### Finding the biaxial strain in the (001) plane that gives AlInAs2 (P-4m2) the mean nearest-neighbour distance we want

Which biaxial strain in the (001) plane gives AlInAs2 (P-4m2) a mean nearest-neighbour distance of 2.5177 Å, to within 0.0009 Å? We find out by calculating with PBEsol in Quantum ESPRESSO 7.5. The settings we can actually compute are 0, +0.75, +1.5 and +2.25 %, and that is the full list.

Running first at 0 %, we get 2.5110 Å. Right now we are too low. Here the physics helps: stretching a crystal usually moves its atoms apart. That points us to +1.5 %, which gives 2.5232 Å.

If we draw a straight line through the last two points, it reaches the target near +0.82 %. We run the closest available setting, +0.75 %, and get 2.5171 Å. Close enough: the result sits within the tolerance, so the search ends here.

Here are all the runs we just went through, in the order we made them.

| strain (%) | mean nearest-neighbour distance (Å) |
|---|---|
| 0 | 2.5110 |
| 1.5 | 2.5232 |
| 0.75 | 2.5171 |